**Search over biaxial strain in the (11-20) plane for the density of SiO2 (P6_422)**

The question is which biaxial strain in the (11-20) plane brings the density of SiO2 (P6_422) to 2.490 g/cm³, within 0.006 g/cm³. It is answered with Vashishta in LAMMPS. Values are available at -3.6, -2.4, -1.2 and 0 %. Other settings have no entries.

We start at −3.6 %. This gives 2.611 g/cm³.

Because stretching a crystal usually lowers its density, a value that is too high calls for a move to −1.2 %. The run with −1.2 % gives 2.535 g/cm³.

A straight line through the last two runs reaches the target at about +0.2 %. The nearest available setting is 0 %. It gives 2.494 g/cm³.

The result is within the tolerance, so no further run is needed.

The table below lists all runs described above, in the order they were made.

```json
[
  {"strain (%)": -3.6, "density (g/cm³)": 2.611},
  {"strain (%)": -1.2, "density (g/cm³)": 2.535},
  {"strain (%)": 0, "density (g/cm³)": 2.494}
]
```